**Setting the bulk modulus of CdSe (wurtzite) by varying the share of Cd replaced by Zn**

The aim is the share of Cd replaced by Zn at which CdSe (wurtzite) has a bulk modulus of 57.31 GPa, to within 0.60 GPa. Calculations use PBEsol in VASP. The available settings are 0, 25, 50, 75 and 100 %. No other setting can be run.

First, 25 %: the run gives 54.25 GPa.

Since the result is too low and a single run says nothing about direction, 50 % is tried next. The result is 57.41 GPa.

Since the result is within the tolerance, the search ends.

Between the runs, interpolation puts exactly 57.31 GPa at about 49.2 %.